The target is a band gap of 0.91 eV within 0.04 eV. Candidates are 9 crystals of space group C2 that contain tellurium, calculated successively with PBEsol in VASP 6.6.1.

Earlier calculations give the mean nearest-neighbour distance of each candidate:

```
candidate      mean nearest-neighbour distance (Å)
CdAg2SnTe2Se2                               2.6467
Zn2BeHgTe4                                  2.5906
Zn3Cd4HgTe8                                 2.6868
In2Ag2Te3Se                                 2.6692
ZnAlInTe2S2                                 2.4171
GeSnTe2                                     2.9212
Sn4Pb6Te6Se3S                               3.0404
AlGaAg2Te2Se2                               2.5262
Sc4Te3Se3                                   2.7191
```

Earlier results for crystals of space group C2 that contain tellurium show that a larger mean nearest-neighbour distance mostly goes with a smaller band gap, which guides the choice.

We start with GeSnTe2, whose band gap comes out as 0.00 eV. The value is too low. AlGaAg2Te2Se2, with a smaller mean nearest-neighbour distance (2.5262 Å), gives 0.60 eV. Since the value lies below the target, we turn to ZnAlInTe2S2, whose mean nearest-neighbour distance is smaller at 2.4171 Å. It gives 0.90 eV. The search stops here: this is the crystal sought.